For CsPbBr3 (Pnma), the question is which share of Br replaced by Cl yields a volume per atom of 36.457 Å³ within 0.100 Å³. Calculations with PBEsol, carried out in GPAW, provide the answer. No settings other than 0, 8.3, 66.7, 91.7 and 100 % were considered in the runs.

We begin at 0 %, where the calculation yields 36.710 Å³. Starting from an end setting, the search obtained a value above the target, so only settings on the opposite side remain under consideration. Of these, 8.3 % is taken next and gives 36.390 Å³. That result is close enough to the target, so no further runs are needed. In total the search took two runs.